A search over biaxial strain in the (0001) plane for the wanted mean nearest-neighbour distance of TiTa2NbC4 (R3m)

The goal is a mean nearest-neighbour distance of 2.1885 Å for TiTa2NbC4 (R3m), within 0.0020 Å. We look for the biaxial strain in the (0001) plane that gives it. The runs use PBEsol in VASP 6.6.1. Nothing between the listed points is computed. The available settings are -2, -1, 0, +1 and +2 %.

At 0 %, the first run gives 2.1976 Å. The value came out too high. What we know is that stretching a crystal usually moves its atoms apart. So −2 % is the sensible next step. It gives 2.1785 Å.

Draw a straight line through the last two runs. It hits the target at about −1.0 %. The nearest setting we can use is −1 %, and it gives 2.1879 Å. That is close enough to the target. The search took three runs.